Goal of this search: a volume per atom of 11.907 Å³ for Si3SnC4 (P-43m), with a tolerance of 0.009 Å³. The setting varied is strain along [111] under uniaxial stress. Calculations use PBE in GPAW. For this search, the available settings are -1, -0.5, 0, +0.5 and +1 %. Values in between cannot be calculated.

First try: 0 %. This gives 11.822 Å³. We know that stretching a crystal usually gives it more volume. The current value is too low. This points to +0.5 % as the next setting. The result is 11.866 Å³. The linear estimate from the last two runs is +0.97 %. Nearest to that is +1 %, which gives 11.911 Å³. The result matches 11.907 Å³ within the tolerance. We stop here.